At which biaxial strain in the (001) plane does the band gap of NbVO5 (Cm) reach 1.69 eV, within 0.01 eV? Calculations with PBEsol in Quantum ESPRESSO answer this. Runs could be performed at -3.6, -2.4, -1.2 and 0 % and at no other settings.

At 0 %, the first run yields 1.62 eV. With the first run placed at the extreme end of the range and its result too low, the search could only move in one direction. -1.2 % was therefore tried next, giving 1.69 eV. Since this is within the tolerance of the target value, the search was complete after two runs.